Task: among 9 point defects in crystals that contain zirconium, find one with a maximum gap near the Fermi level of 3.23 eV, within 0.10 eV. I compute one candidate at a time, using PBEsol in Quantum ESPRESSO. From previous calculations, the candidates have the following distances to the site's neighbours:

```
candidate  crystal structure                                          defect  mean distance to neighbours (Å)
ZrCdO3                   R3c                      Hf-doped, cell of 30 atoms                           2.0922
Zr3HfO8                I-42m                      Ta-doped, cell of 24 atoms                           1.9979
ZrHfSi2S2               P4mm                      Sn-doped, cell of 24 atoms                           2.8272
ZrHf3O8                P-42m                      Ti-doped, cell of 24 atoms                           1.8786
ZrGeO4                I4_1/a                                          25% Si                           1.6727
ZrHfTi2O8               Cmm2                                         6.25% P                           2.4489
ZrHfO4                 P-4m2  6.25% N, −1% biaxial strain in the (001) plane                           2.0943
Sr2ZrTiO6               I4/m                      Nb-doped, cell of 40 atoms                           1.9982
Zr2HfSiO8                I-4                      Ga-doped, cell of 48 atoms                           1.8548
```

I rely on a trend seen in earlier results for point defects in crystals that contain zirconium: a larger distance to the site's neighbours usually means a smaller maximum gap near the Fermi level.

I start with Ti-doped ZrHf3O8. Its maximum gap near the Fermi level comes out at 3.55 eV. That is above the target. Next is Ta-doped Zr3HfO8, with a larger distance to the site's neighbours of 1.9979 Å. Result: 3.92 eV. The result for Ta-doped Zr3HfO8 moved away from the target, against the rule of thumb. So the distance to the site's neighbours is not all that counts. I continue. Being above the target, this calls for a candidate with a larger distance to the site's neighbours. ZrHfO4 with 6.25% N, at 2.0943 Å, gives 3.27 eV. So this is the one, and I stop here.